At which strain along [1-100] under uniaxial stress does the band gap of GaAlN2 (P3m1) reach 2.546 eV, within 0.010 eV? This section answers the question with PBE calculations in SIESTA 5.4.2. You may choose only among 0, +1.2, +2.4 and +3.6 %, since no other settings can be run.

A first calculation at 0 % yields 2.695 eV. The first run was made at an extreme setting, and the result was above the target. This leaves settings on one side only. We therefore try +1.2 % next and obtain 2.622 eV. If we draw a straight line through the last two results, it meets the target at roughly +2.4 %. We use the closest setting, +2.4 %, and obtain 2.541 eV. Since this is close enough to 2.546 eV, the search is complete.